## Which biaxial strain in the (001) plane brings the minimum direct gap of GaAlN2 (P-4m2) to a set value?

You vary the biaxial strain in the (001) plane for GaAlN2 (P-4m2) until its minimum direct gap comes to 3.268 eV within 0.009 eV. The calculations run in GPAW with SCAN. You can run the calculation only at -2, -1, 0, +1 and +2 %.

Run one uses 0 % and returns 3.314 eV.

The value is above the target. A single run gives no direction, so you try −2 % next and get 3.399 eV.

Drawing a straight line through the last two results puts the target near +1.1 %. The run at +1 %, the nearest setting, gives 3.271 eV.

The value is within the tolerance, and the search ends after three runs.

Here are all the runs so far, listed in the order in which they were done.

```
strain (%)	minimum direct gap (eV)
0	3.314
-2	3.399
1	3.271
```